Calculations with LDA in the unnamed plane-wave code were used to determine at which strain along [110] under uniaxial stress the density of ZnCd3Te4 (P-43m) comes to 6.13 g/cm³, within 0.01 g/cm³. Runs are available at -3.6, -2.4, -1.2 and 0 % and at no other settings, which means the setting in question can only be one of these.

A first calculation at 0 % yields 6.05 g/cm³. It is known that stretching a crystal usually lowers its density. With the current value too low, this pointed the search toward -2.4 %, and the run there gave 6.10 g/cm³. A linear estimate from the last two results places the target near -3.8 %. The closest setting available is -3.6 %, where the value is 6.13 g/cm³. This satisfies the tolerance, and the search is complete.